Finding the share of In replaced by Sc for a target density in GaInO3 (P6_3/mmc)

At which share of In replaced by Sc does the density of GaInO3 (P6_3/mmc) come to 5.55 g/cm³, within 0.09 g/cm³? This is answered with calculations in the unnamed plane-wave code, using r2SCAN. We can run calculations at the following settings only: 0, 25, 50, 75 and 100 %.

The first run is at 0 %. It gives 6.71 g/cm³. With the starting setting at the edge of what is available and its result above the target, the search can only proceed in one direction. It moves to 25 %, where the calculation returns 6.27 g/cm³. The last two runs define a straight line. That line meets the target at about 66 %. The next run is at the nearest available setting, 75 %, and gives 5.38 g/cm³. Since the target lies between the results at 25 % and 75 %, the search moves to 50 %. This gives 5.82 g/cm³. The settings 50 % and 75 % are neighbours. The target of 5.55 g/cm³ lies between their results. Neither result is within the tolerance. The closer one comes from 75 %, with 5.38 g/cm³. A straight line between the two results reaches the target at about 65 %.